An elastic constant C44 of 13 GPa, to within 1 GPa, is wanted from among 8 crystals of space group P6/mmm that contain gallium. The elastic constant C44 is worked out in UPET 0.3.1 with PET-OMAD-S, one crystal at a time. Each candidate has a known formation energy from earlier calculations. They are as follows.

```
candidate  formation energy (eV/atom)
SrGa2Au3                        -0.48
BaSrGa10                        -0.27
LaGa2                           -0.64
SrGa2                           -0.51
SrGa2Ag3                        -0.27
SrGa2Ir3                        -0.46
SrGa2Pt3                        -0.86
YGa2                            -0.71
```

Earlier results for crystals of space group P6/mmm that contain gallium show that those with a higher formation energy mostly have a lower elastic constant C44. This guides the choice here, though the rule is drawn from crystals of space group P6/mmm that contain gallium only.

1. First candidate: SrGa2Pt3. It gives 58 GPa.
2. Too high. The next candidate should have a higher formation energy, so SrGa2Au3 (-0.48 eV/atom) is tried. It gives 28 GPa.
3. Above the target, so the search moves to a higher formation energy. BaSrGa10, with -0.27 eV/atom, gives 12 GPa.

The crystal matches the target of 13 GPa, so no further crystals need checking.